Which of 13 crystals of space group Pm that contain carbon has a lattice parameter b of 3.1400 Å, within 0.0100 Å? We answer this one candidate at a time. Each calculation uses PBE in the unnamed code. The following table shows the mean atomic mass for each candidate. These values are known in advance.

| candidate | mean atomic mass (u) |
|---|---|
| Ta2WCN2 | 97.63 |
| TaSi5C6 | 32.79 |
| ZrTa2CN2 | 82.19 |
| NbCr2RuCN | 54.00 |
| Si6GeSn2PbC6 | 47.36 |
| Si5SnC6 | 27.60 |
| TiTa2CN2 | 74.97 |
| ZrSi3Ge2C2 | 43.10 |
| Ta2NbCN2 | 82.47 |
| TaNbC | 95.29 |
| TaSi3Ge2C2 | 54.31 |
| HfSi5C6 | 32.58 |
| Si4GeSnC2 | 40.96 |

Among crystals of space group Pm that contain carbon, a higher mean atomic mass mostly goes with a smaller lattice parameter b. Earlier results show this. We use it to pick the next candidate.

1. We start with ZrTa2CN2. The result is 2.9935 Å.
2. Too low. The next candidate needs a lower mean atomic mass. We take TaSi3Ge2C2, at 54.31 u. The result is 2.9942 Å.
3. The value falls short of the target. We pick a lower mean atomic mass. TaSi5C6 has 32.79 u and yields 3.1358 Å.

This crystal meets the target of 3.1400 Å. The search stops here.